**The electron affinity of single layers that contain tellurium: looking for a match**

Here we ask which of 14 single layers that contain tellurium comes within 0.050 eV of an electron affinity of 4.608 eV. Calculations with HSE06 in VASP are run for one candidate after another. The structures used here come from an earlier relaxation with r2SCAN.

The table below gives the band gap for each candidate, taken from earlier calculations.

| candidate | band gap (eV) |
|---|---|
| Bi2Sb4Te6Se3 | 1.006 |
| Pb3Bi2Sb4Te12 | 1.227 |
| ThTe3 | 1.430 |
| Bi2Sb2Te4SeS | 1.109 |
| Pt2SnTe4S2 | 1.604 |
| PbSb2Te4 | 1.128 |
| WMoTe3S | 1.439 |
| MnBi2Te4 | 1.345 |
| Bi2Sb4Te9 | 1.075 |
| Pt3Te4S2 | 0.870 |
| HfTe2 | 0.335 |
| Zr2TeSeS2 | 0.631 |
| Zr4TeSe3S4 | 0.984 |
| Mo2TeSe3 | 1.822 |

For single layers that contain tellurium, earlier results point to an opposite trend: a larger band gap mostly means a smaller electron affinity. That trend guides our choice.

The search opens with PbSb2Te4, whose calculated electron affinity is 4.305 eV. We are too low, which points to a crystal with a smaller band gap. With 0.870 eV, Pt3Te4S2 fits, and it gives 4.163 eV. Here the rule of thumb did not hold, since Pt3Te4S2 moved the result away from the target. The band gap is only part of the picture, and the search continues. We are too low, which points to a crystal with a smaller band gap. With 0.335 eV, HfTe2 fits, and it gives 4.634 eV. This is the crystal that meets the target, found after three runs.